### Determination of the biaxial strain in the (0001) plane yielding a specified longitudinal speed of sound for B2SbP (R3m)

A longitudinal speed of sound of 7.35 km/s, within 0.02 km/s, was sought for B2SbP (R3m) by varying the biaxial strain in the (0001) plane. All runs were performed with PBEsol in Quantum ESPRESSO 7.5. Results can be obtained at 0, +1, +2 and +3 %, and at no other settings.

A first run was made at +2 % and gave 7.22 km/s. As the value was too low and the direction of change was not yet known, a second run was made at 0 %. It gave 7.45 km/s. A linear estimate from the last two runs places the target near +0.9 %. The run was made at +1 %, the closest setting available, and gave 7.34 km/s. This result is within the tolerance, so the search was concluded.